In this protocol the share of Cd replaced by Hg is varied until the Debye temperature of Cd4Te3Se (Cm), calculated with PET-OMat-S+D3(BJ) in UPET 0.3.1, matches 139.70 K within 2.00 K. Runs are available at 25, 50, 75 and 100 % and at no other setting.

Starting at 25 %, we obtain 145.96 K. The extreme setting used in the first run produced a value that was too high, which leaves only one side of the range open. The run with 50 % follows and gives 136.26 K. No setting reaches the target of 139.70 K within the tolerance. The results for the neighbouring settings 25 % and 50 % lie on either side of it, and 50 %, with 136.26 K, is the closer one. A straight line through both results crosses the target at approximately 41 %.